**Matching a target effective hole mass within crystals that contain calcium**

To find a crystal among 10 crystals that contain calcium with an effective hole mass of 0.87 mₑ to within 0.07 mₑ, sequential r2SCAN calculations were carried out in the unnamed plane-wave code. Prior to these calculations, the structures were relaxed with PBEsol. Prior calculations supplied the band gap for the candidates, which is tabulated as follows.

| candidate | structure | band gap (eV) |
|---|---|---|
| Ca2ZrHfS6 | Pmc2_1 | 0.82 |
| SrCaZr2O6 | I-42m | 4.38 |
| Ca4ZrHf3S12 | Pm | 0.84 |
| Ca2ClF3 | R3m | 6.71 |
| Ca4Zr3HfS12 | Pm | 0.80 |
| BaCaZr2O6 | Pm | 3.72 |
| Ba2Ca3As2O2 | I4/mmm | 1.50 |
| SrCa2F6 | P-3m1 | 7.82 |
| SrCaPt3O8 | R3m | 1.20 |
| BaCaTi2O6 | Pm | 2.58 |

Among crystals that contain calcium, a larger band gap had mostly gone with a larger effective hole mass in earlier results, and this was used to select the next candidate. The first candidate was BaCaTi2O6, with a calculated effective hole mass of 1.24 mₑ. Since the value exceeded the target, the next candidate was chosen with a smaller band gap. The calculation for Ba2Ca3As2O2 (1.50 eV) yielded 0.90 mₑ. This crystal was therefore identified as the one sought, and the search ended after two runs.